Which pressure gives GaSbTeSe2 (R3m) a lattice parameter a of 3.809 Å within 0.006 Å? Runs with r2SCAN+D3(BJ) in VASP answer this. Of all settings, only 0, 2, 4 and 8 GPa can be used for runs.

First run at 0 GPa gives 3.943 Å. Current value: too high. Because pressure usually shortens the lattice parameters, the search moves to 4 GPa and obtains 3.872 Å. By a straight line through the last two runs, the target lies at about 7.5 GPa. Run at 8 GPa, the nearest available: 3.813 Å. That matches 3.809 Å within tolerance, and the search stops here, after three runs.